At which biaxial strain in the (0001) plane does the mean nearest-neighbour distance of WS2 (P6_3/mmc) come to 2.4129 Å, to within 0.0010 Å? Calculations with r2SCAN+D3(BJ) in VASP are used to find out. Only the settings -0.75, 0, +0.75 and +1.5 % can be run.

At 0 %, the calculated value is 2.4051 Å. So far the value is too low. It is known that stretching a crystal usually moves its atoms apart. The next setting is therefore +1.5 %, which gives 2.4158 Å. A straight line through the last two runs reaches the target at about +1.09 %. The nearest available setting is +0.75 %, which gives 2.4103 Å. The search ends without a match. Between the adjacent settings +0.75 % and +1.5 % the result crosses the target of 2.4129 Å, yet both results lie outside the tolerance. Best result: 2.4103 Å, at +0.75 %. Estimated setting for 2.4129 Å by linear interpolation: about +1.10 %.

The following table lists all runs in chronological order.

```
strain (%)  mean nearest-neighbour distance (Å)
0                                        2.4051
1.5                                      2.4158
0.75                                     2.4103
```